A search over biaxial strain in the (0001) plane for a chosen band gap of Cs2O (R-3m)

Calculations with PBE0@PBE in GPAW were used to determine at which biaxial strain in the (0001) plane the band gap of Cs2O (R-3m) came to 2.93 eV, within 0.01 eV. Prior to these calculations, PBEsol had been used to relax the crystal structures. Runs were possible at -1.5, 0, +1.5 and +3 % and at no intermediate or further settings.

A first run was made at 0 % and gave 2.99 eV. The value was too high. Since one run alone did not show which way to go, a second run followed at +3 %, giving 2.88 eV.

Drawing a straight line through the last two results placed the target near +1.6 %. The closest setting available was +1.5 %, and it gave 2.93 eV. The result lay within the tolerance of the target, so the search for 2.93 eV was complete after three runs.

The table below collects every run from this section, in the order in which they were performed.

```json
[
  {"strain (%)": 0, "band gap (eV)": 2.99},
  {"strain (%)": 3, "band gap (eV)": 2.88},
  {"strain (%)": 1.5, "band gap (eV)": 2.93}
]
```